The task is to find, among 15 crystals of space group P4/mmm, a crystal whose Debye temperature is 313.39 K within 10.00 K. I run SevenNet-l3i5 in SevenNet for one candidate after another.

Earlier calculations give the mean nearest-neighbour distance for each candidate, as listed here.

```
candidate	mean nearest-neighbour distance (Å)
Al4CuAg	2.542
BaSr2Hf3O9	2.244
Ba2GePbO6	2.176
LiInO	2.162
Ba3Ti2TaO9	2.171
ZrCrN2	2.201
ZrHfPb2O6	2.255
TiVCN	2.090
Rb2Hf2O5	2.239
Ba2TiNbO6	2.205
ScAlAs2	2.701
Ba2NbFeO6	2.179
KRu2BiO6	2.131
Ta2MnFe	2.622
Ba2ZrRuO6	2.216
```

Among crystals of space group P4/mmm, earlier results show that a larger mean nearest-neighbour distance mostly comes with a lower Debye temperature. So I use the mean nearest-neighbour distance to decide which candidate to try.

My first calculation is for TiVCN, which gives 818.07 K. Too high. The next candidate should have a larger mean nearest-neighbour distance, so I pick Ta2MnFe (2.622 Å), which gives 214.49 K. I draw a straight line through the last two points and read off a mean nearest-neighbour distance of about 2.535 Å. Among those left, Al4CuAg (2.542 Å) is nearest, and I get 318.56 K. It matches the target of 313.39 K within the tolerance, so this is the crystal I was looking for.